**A hunt through films with (110) faces that contain molybdenum for a given net spin moment per atom**

Which of 9 films with (110) faces that contain molybdenum has a net spin moment per atom of 0.56 μB, within 0.03 μB? We calculate the net spin moment per atom for one candidate at a time, with PBEsol in VASP 6.6.1. Past calculations have worked out the density of states near the Fermi level for each of these crystals. The table below collects them.

```
candidate         crystal structure                    film  DOS within 0.2 eV of the Fermi level (states/eV per atom)
Ta10CoRuMo8(110)                  –  9 Å, Ru at the surface                                                      0.804
FePt2Mo(110)                 P4/mmm                   7.7 Å                                                      0.882
NiMoSi(110)            half-Heusler                   5.9 Å                                                      0.843
Co5Mo4Si6(110)                    –  9 Å, Mo at the surface                                                      0.939
Co2NiMo2(110)                I4/mmm                   3.7 Å                                                      1.239
CoMoSi(110)            half-Heusler                   5.8 Å                                                      0.609
CoPt2Mo(110)                      –  8 Å, Mo at the surface                                                      0.987
Fe2CoMo(110)                      –  8 Å, Mo at the surface                                                      1.270
Ta2CoMo(110)                Heusler                   8.8 Å                                                      0.867
```

Earlier results give a useful hint, at least for films with (110) faces that contain molybdenum. The densities of states near the Fermi level and net spin moments per atom mostly move together. So a candidate with a higher density of states near the Fermi level likely has a larger net spin moment per atom. For Ta2CoMo(110), the first candidate, the net spin moment per atom is 0.10 μB. That is too low. So the next crystal should have a higher density of states near the Fermi level. We pick CoPt2Mo(110), with 0.987 states/eV per atom. It gives 0.22 μB. To bring the value up, we need a higher density of states near the Fermi level. Co2NiMo2(110) has 1.239 states/eV per atom and gives 0.72 μB. The search ends here without a match. Going by the results so far and the rule behind the search, the wanted crystal should have a density of states near the Fermi level between 0.987 states/eV per atom and 1.239 states/eV per atom. None of the untried candidates falls in that range. The closest result came from Co2NiMo2(110), at 0.72 μB.